# Searching crystals of space group Imm2 that contain phosphorus for a chosen formation energy

One by one, 10 crystals of space group Imm2 that contain phosphorus can be calculated with PET-OMat-S in UPET 0.3.1. The question is which of them has a formation energy of -0.3372 eV/atom, within 0.0300 eV/atom.

Earlier calculations give the volume per atom of each candidate, as listed below.

| candidate | volume per atom (Å³) |
|---|---|
| Al3P2N | 16.8 |
| Ga3As2P | 22.8 |
| Ga3PN2 | 14.4 |
| Al2GaAsP2 | 21.7 |
| GaIn4As2P3 | 26.5 |
| In3Sb2P | 32.9 |
| TaNbAsP | 16.9 |
| In7Sb4P3 | 32.0 |
| B3PN2 | 7.7 |
| Al3PN2 | 13.3 |

The search is guided by earlier results for crystals of space group Imm2 that contain phosphorus, in which a larger volume per atom usually came with a higher formation energy.

1. For B3PN2, the first candidate, the result is -0.5625 eV/atom.
2. That is too low, so the next candidate should have a larger volume per atom: Ga3PN2, at 14.4 Å³. It gives -0.3286 eV/atom.

This crystal meets the target, and the search stops here.